**Finding the biaxial strain in the (010) plane that gives Na6ZnSn2 (C2/m) a wanted density**

For Na6ZnSn2 (C2/m), we search for the biaxial strain in the (010) plane that yields a density of 2.89 g/cm³, allowing a deviation of 0.01 g/cm³. Each trial is a calculation with PBEsol in GPAW 26.7.0. The calculations, however, can only be carried out at 0, +1.2, +2.4 and +3.6 %, and at no other settings.

The search opens with a run at 0 %, and the result is 2.95 g/cm³. The result up to this point is too high. It is known that stretching a crystal usually lowers its density, so the setting has to be shifted accordingly, and with +1.2 % the calculation gives 2.89 g/cm³. That is within the tolerance around the target of 2.89 g/cm³, which brings the search to an end.